The volume per atom of 14 crystals of space group Pbam is calculated one by one with PBE (VASP) until one reaches 8.56 Å³ within 0.40 Å³.

Listed below: candidates and mean atomic mass (known beforehand).

| candidate | mean atomic mass (u) |
|---|---|
| Co2Ni2RhC2 | 51.74 |
| Nd2Mn5B4 | 55.13 |
| YMnB4 | 31.18 |
| Sc5In4Co2 | 72.90 |
| ScFeB4 | 24.01 |
| V5Ga2As | 58.63 |
| Ca2HfO4 | 46.09 |
| PrCoB4 | 40.51 |
| Mg2SnO4 | 33.05 |
| Dy2MnS5 | 67.53 |
| Li2Mn3C2 | 28.96 |
| HoVB4 | 43.19 |
| La2InNi2 | 102.01 |
| LuVB4 | 44.86 |

For crystals of space group Pbam, earlier results give a trend: where the mean atomic mass is higher, the volume per atom is mostly larger. The choice of candidates follows this.

HoVB4 first. Result 9.94 Å³. Too high, so the search moves to a lower mean atomic mass. PrCoB4, with 40.51 u, gives 10.31 Å³. PrCoB4 moved the result away from the target, against the rule of thumb. Mean atomic mass does not decide alone. Search continues. Since the result exceeds the target, the next candidate should have a lower mean atomic mass. This is Mg2SnO4 (33.05 u), which gives 11.50 Å³. Away from the target with Mg2SnO4, contrary to what mean atomic mass suggested. Continuing the search. As the value is too high, ScFeB4 is calculated next, its mean atomic mass being lower at 24.01 u. The result is 8.63 Å³. That meets the target of 8.56 Å³, so this crystal is the one looked for. Stopped after four runs.